Screening crystals that contain tantalum for a target density of states near the Fermi level

We ask which of 9 crystals that contain tantalum has a density of states near the Fermi level of 0.39 states/eV per atom, within 0.02 states/eV per atom, and calculate the density of states near the Fermi level one candidate at a time with PBEsol in CP2K. The structures come from a prior relaxation with r2SCAN.

The following table lists the mean atomic mass, known beforehand for every candidate.

| candidate | structure | mean atomic mass (u) |
|---|---|---|
| HfTa2W2C5 | Imm2 | 96.8 |
| TaSi | Pnma | 104.5 |
| TaNbVN3 | Amm2 | 61.1 |
| Zr2TaAlW4 | P4/mmm | 140.7 |
| HfTaVN3 | P-6 | 75.4 |
| TaW2Si3 | Cm | 105.5 |
| TaRu | Cmmm | 141.0 |
| TaNb2Mo3 | P4/mmm | 109.1 |
| Ta2SiGe | Pmmm | 115.7 |

Among crystals that contain tantalum, a higher mean atomic mass mostly goes with a higher density of states near the Fermi level, according to earlier results. The search uses this to pick the next candidate. The first candidate is Ta2SiGe, and its density of states near the Fermi level comes out as 0.42 states/eV per atom. Since the value lies above the target, we choose a lower mean atomic mass and calculate TaNb2Mo3 (109.1 u), which gives 0.61 states/eV per atom. The rule of thumb fails for TaNb2Mo3, whose result moves away from the target, showing that the mean atomic mass does not settle everything. The search proceeds. Since the value lies above the target, we choose a lower mean atomic mass and calculate HfTa2W2C5 (96.8 u), which gives 0.40 states/eV per atom. That matches the target of 0.39 states/eV per atom, and the search stops after three runs.